Search among crystals of space group P-43m that contain selenium for a target elastic constant C11

Which of 10 crystals of space group P-43m that contain selenium has an elastic constant C11 of 24.57 GPa, within 2.00 GPa? Candidates are calculated one by one, using PET-OMAD-S in UPET. The table below lists the volume per atom of every candidate, as obtained in earlier calculations.

| candidate | volume per atom (Å³) |
|---|---|
| NbAu3Se4 | 27.457 |
| K4TiSe4 | 31.904 |
| Mg4TeSe3 | 27.840 |
| Cs4TiSe4 | 39.190 |
| Cd4TeSe3 | 29.603 |
| Cu3AsSe4 | 20.969 |
| Zn4TeSe3 | 23.744 |
| Mg3ZnSe4 | 25.183 |
| NbCu3Se4 | 21.803 |
| Zn4Te3Se | 26.557 |

Among crystals of space group P-43m that contain selenium, a larger volume per atom has generally gone with a lower elastic constant C11 in earlier results, and the search is steered accordingly. First candidate: Cu3AsSe4, giving an elastic constant C11 of 86.28 GPa. Being too high, this points towards a larger volume per atom. The candidate K4TiSe4, with a volume per atom of 31.904 Å³, gives 34.04 GPa. Since the value is too high, the search moves to a larger volume per atom and takes Cs4TiSe4 (39.190 Å³), which yields 24.01 GPa. The result lies within tolerance of the target of 24.57 GPa, so the search closes with this crystal.